Choice of pressure for a target minimum direct gap in Mg2SiO4 (Pnma)

Problem: at which pressure does the minimum direct gap of Mg2SiO4 (Pnma) reach 7.094 eV, within 0.020 eV? Calculations with HSE06@PBE in GPAW 26.7.0 answer this. The geometries come from an earlier relaxation with r2SCAN. Only the following settings are available for calculation: 0, 2.5, 5 and 7.5 GPa.

The search begins at 0 GPa, where the value is 6.725 eV. The first run, made at the end of the available range, gave too low a value. This leaves the settings on one side only. Of these, 5 GPa is next, and it yields 6.976 eV. The linear estimate from the last two runs is about 7.4 GPa. The next run is at the nearest setting, 7.5 GPa, and gives 7.089 eV. The result lies within the tolerance, and the search stops here, after three runs.